**Search over share of Cd replaced by Hg for the formation energy of CdSbS2Cl (Pnma)**

At which share of Cd replaced by Hg does CdSbS2Cl (Pnma) reach a formation energy of -0.52 eV/atom, within 0.01 eV/atom? Runs with PBE in VASP answer this. The grid of settings is fixed at 0, 25, 50, 75 and 100 %, so every run has to use one of these.

Starting at 50 %: -0.46 eV/atom. Result too high, direction unknown. At 25 %: -0.52 eV/atom. The target is met within tolerance after two runs. No further runs.